I searched 14 crystals of four elements for a formation energy of −2.4741 eV/atom within 0.1000 eV/atom. The formation energy of each candidate was computed individually with PBEsol in the unnamed code.

For each candidate, the mean nearest-neighbour distance was already available from earlier calculations. These values are as follows.

```
candidate     structure  mean nearest-neighbour distance (Å)
HfTi2Pb3O9       P4/mmm                                 2.13
V2Mn2SiGe          P4mm                                 2.37
Ta2WCN2           P-6m2                                 2.18
LuScTa2O8         I-4m2                                 1.89
Nb3Co6NiW3           Cm                                 2.47
GaIn7Sb7P            Cm                                 2.71
BaCaRu2O6            Pm                                 2.09
AlGa2In2P5          R3m                                 2.39
Al5SbAsP3           R3m                                 2.41
SnPb3Te2S2       P4/mmm                                 3.06
SrHf2PbO6         I-42m                                 2.18
La2Ag2Si3O10     I4/mmm                                 1.90
GaCu4Ag2Sn         Amm2                                 2.59
AlGaSbAs            R3m                                 2.51
```

The choice was guided by earlier results for crystals of four elements, in which a larger mean nearest-neighbour distance mostly came with a higher formation energy.

1. I began with GaCu4Ag2Sn, which gave 0.0014 eV/atom.
2. With the result too high, a smaller mean nearest-neighbour distance was called for, and La2Ag2Si3O10 (1.90 Å) came next, giving −2.4431 eV/atom.

This crystal is the one that was sought, and the search ended after two runs.